At which pressure does the product of resistivity and mean free path of Re (hcp) reach 5.895 ×10⁻¹⁶ Ω m², within 0.010 ×10⁻¹⁶ Ω m²? This is answered by calculations with r2SCAN in the unnamed plane-wave code. Calculations are available only at the following settings: 0, 2.5, 5, 7.5 and 10 GPa.

Run 1 is made at 0 GPa. It gives 6.096 ×10⁻¹⁶ Ω m². The value obtained at the extreme setting used first is too high. This leaves only the settings on one side to be examined, beginning with 2.5 GPa, for which the calculation gives 6.044 ×10⁻¹⁶ Ω m².

A linear estimate from the last two points puts the target near 9.7 GPa, so the run is made at 10 GPa, the closest setting available, and gives 5.893 ×10⁻¹⁶ Ω m². That is within the tolerance, and no further run is needed.